The search covers 11 crystals that contain zirconium and seeks a minimum direct gap of 2.291 eV, within 0.100 eV. The minimum direct gap of each candidate is calculated separately with MS2 in GPAW. Before these calculations, all structures were relaxed with PBEsol. The table below lists each candidate together with its mean atomic mass, which is known beforehand.

```
candidate          structure  mean atomic mass (u)
ZrSO                   P2_13                 46.43
CaZr2SnO6             P4/mmm                 43.72
ZrGe2SnO6                R3m                 45.12
ZrHfS4                P4/nbm                 66.33
ZrGeO4                P4/nbm                 37.98
ZrHfO4                 P-4m2                 55.62
SrZrO3                  Pnma                 45.37
BaSrZr2O6             P4/mmm                 50.34
PbZrO3      cubic perovskite                 69.28
ZrSiO4              I4_1/amd                 30.55
ZrCdAu6Se6                R3                132.81
```

For crystals that contain zirconium, earlier results indicate that the mean atomic mass and the minimum direct gap mostly move in opposite directions: a higher mean atomic mass tends to accompany a smaller value of minimum direct gap. The choice of candidates follows this. The first candidate is ZrSiO4, with a minimum direct gap of 5.387 eV. Because the result is too high, PbZrO3 (cubic perovskite) is calculated next. Its mean atomic mass of 69.28 u is higher, and it yields 2.405 eV. To bring the value down, the next candidate is ZrCdAu6Se6, with a higher mean atomic mass of 132.81 u. Its result is 0.810 eV. After three runs, the search is closed without a result. The rule used to guide it, combined with the values found, requires a mean atomic mass between 69.28 u and 132.81 u, and none of the candidates not yet tried lies in that range. Of the crystals computed, PbZrO3 (cubic perovskite) came closest, with 2.405 eV.